The question was at which share of As replaced by P the Poisson's ratio of CdAs2 (I4_122) reaches 0.303, within 0.001. I answered it with PBEsol calculations in the unnamed plane-wave code. Keep in mind that the calculations can only be done at 0, 25, 50, 75 and 100 %.

At 100 %, the first result was 0.279.

After the first result came back too low at an end of the range, the search could only go one way. 50 % was next in line and returned 0.287.

Still short of the target after a step the right way, I tried 25 %, which gave 0.294.

Right direction, not far enough. Going on to 0 % gave 0.303.

With that, the target of 0.303 is met within the tolerance, and the search is done.